**Searching crystals of space group Immm for a given formation energy**

I wanted to find, among 9 crystals of space group Immm, one with a formation energy of −0.93 eV/atom give or take 0.10 eV/atom. Each candidate was calculated in turn with HSE06 in the unnamed code. For each candidate, the mean nearest-neighbour distance is known from earlier calculations and is shown below.

\begin{tabular}{lr}
\hline
candidate & mean nearest-neighbour distance (Å) \\
\hline
Ir3RuO8 & 1.94 \\
HfTi3O8 & 1.95 \\
Lu2TaN3O & 2.04 \\
Hf3TiO8 & 2.01 \\
VMo3 & 2.67 \\
Nb2PtSi2 & 2.47 \\
VNi2 & 2.49 \\
Mg2VO3 & 2.09 \\
WMo3 & 2.72 \\
\hline
\end{tabular}

Earlier results for crystals of space group Immm suggest that the formation energy is mostly higher when the mean nearest-neighbour distance is larger. That guided my choice.

The first candidate is Mg2VO3, and its formation energy comes out as −2.70 eV/atom. The value is too low, so VNi2 is tried next for its larger mean nearest-neighbour distance of 2.49 Å. It gives −0.14 eV/atom. With the value too high, the next candidate is Nb2PtSi2, with a smaller mean nearest-neighbour distance (2.47 Å). It yields −0.86 eV/atom. That matches −0.93 eV/atom, so this is the crystal I was after, found in three runs.